**Worked solution: a target elastic constant C12 among crystals with the rock-salt structure**

I want to find, among 11 crystals with the rock-salt structure, one with an elastic constant C12 of 105.2 GPa within 5.0 GPa. Each candidate is calculated separately with RPBE in VASP. For each candidate I already know the mean nearest-neighbour distance from earlier calculations:

\begin{tabular}{lr}
\hline
candidate & mean nearest-neighbour distance (Å) \\
\hline
YS & 2.7856 \\
PbTe & 3.3208 \\
NbN & 2.2194 \\
ScBi & 3.0505 \\
ZrN & 2.3097 \\
ScSb & 2.9747 \\
PbS & 3.0311 \\
SnTe & 3.2378 \\
GeTe & 3.0366 \\
ScN & 2.2761 \\
CrN & 2.0989 \\
\hline
\end{tabular}

I choose using a trend from earlier results for crystals with the rock-salt structure: where the mean nearest-neighbour distance is larger, the elastic constant C12 is mostly lower.

I start with SnTe, whose elastic constant C12 comes out as 3.7 GPa. The result is below the target. Next I try ScN, whose mean nearest-neighbour distance is smaller (2.2761 Å), and obtain 102.2 GPa. This crystal meets the requirement, and the search ends.